It is to be determined at which biaxial strain in the (100) plane the volume per atom of ScAlN2 (P4/mmm) reaches 10.087 Å³, within 0.040 Å³. This is answered by calculations with PET-MAD-S 1.6+D3(BJ) in UPET 0.3.1. The available settings are limited to -1.5, 0, +1.5 and +3 %, and no runs are possible at other values.

At 0 %, a value of 9.832 Å³ is obtained in the first run.

Because stretching a crystal usually gives it more volume and the current value is too low, +1.5 % is chosen for the next run. It yields 10.082 Å³.

The search therefore ends, the target of 10.087 Å³ having been reached within the tolerance after two runs.